### Search over biaxial strain in the (111) plane for a set volume per atom of ZnSe (zinc blende)

Goal for ZnSe (zinc blende): find the biaxial strain in the (111) plane that gives a volume per atom of 22.6 Å³, to within 0.1 Å³. Runs are done in Quantum ESPRESSO 7.5 at the PBEsol level. Calculations are limited to -2, -1, 0, +1 and +2 %.

Starting at 0 %, the calculation gives 22.3 Å³. So far the value is too low. Known from physics: stretching a crystal usually gives it more volume. Next run uses +2 % and gives 22.9 Å³.

Drawing a straight line through the two latest results points to roughly +1.0 %. At +1 %, the nearest setting, the value is 22.6 Å³. That is within the tolerance of the target, so the search stops here.